This search covers 9 crystals of space group Pca2_1. The goal is a minimum optical phonon frequency of 123.03 cm⁻¹, within 3.00 cm⁻¹. Candidates are calculated one at a time with PBEsol in VASP.

We start from known values. The table shows the volume per atom of each candidate, taken from earlier calculations.

| candidate | volume per atom (Å³) |
|---|---|
| IrSbTe | 21.882 |
| ZrS2 | 19.449 |
| ZrO2 | 11.239 |
| IrSbSe | 19.733 |
| HfS2 | 19.038 |
| IrSbS | 18.268 |
| HfSe2 | 22.089 |
| HfO2 | 10.885 |
| ZrSe2 | 22.484 |

Among crystals of space group Pca2_1, a larger volume per atom mostly goes with a lower minimum optical phonon frequency. This is known from earlier results. It guides the choice of candidates.

We begin with IrSbSe, which gives 99.44 cm⁻¹.

We are below the target. Next is IrSbS, with a smaller volume per atom of 18.268 Å³. Its result is 106.79 cm⁻¹.

Too low. We move to a smaller volume per atom and choose ZrO2 (11.239 Å³). The result is 124.06 cm⁻¹.

The value agrees with 123.03 cm⁻¹ within the tolerance. So this crystal is the one we wanted.